**A target shear modulus among crystals that contain antimony**

Which of 13 crystals that contain antimony has a shear modulus of 15.2 GPa, within 0.8 GPa? We calculate the shear modulus for one candidate at a time, using PBE in VASP 6.6.1.

Before we begin, it helps to see what is known. Earlier calculations give the following mean nearest-neighbour distances for the candidates.

```
candidate,structure,mean nearest-neighbour distance (Å)
Ga2InBSb4,P3m1,2.5744
Al6Sb3As2P,Cm,2.5008
Al3In3SbAs3P2,P31m,2.5197
CuPtSb,half-Heusler,2.6633
In3SbAsP,Imm2,2.6820
MgAgSb,P4/nmm,2.9293
In4Sb3P,Pmm2,2.7336
Al3Sb2P,I-4m2,2.5635
Nb2MnCoSb2,R3m,2.5541
Na2BiSbO4,C2,2.1425
Al4Sb3As,P-4m2,2.6299
In3Sb2P,I-4m2,2.7472
Na4Ag2SbAs,Amm2,2.8675
```

In earlier results for crystals that contain antimony, crystals with a larger mean nearest-neighbour distance mostly show a lower shear modulus. The choice of candidate follows this trend. We begin with Al3Sb2P. Its shear modulus comes out as 33.0 GPa. We are above the target, so the next crystal should have a larger mean nearest-neighbour distance. In3Sb2P fits, with 2.7472 Å, and gives 21.8 GPa. Following the straight line through the last two results leads to a mean nearest-neighbour distance near 2.8555 Å. The best match left is Na4Ag2SbAs, at 2.8675 Å. Its value is 14.6 GPa. This is within the tolerance of the target, so this crystal is the one we were looking for.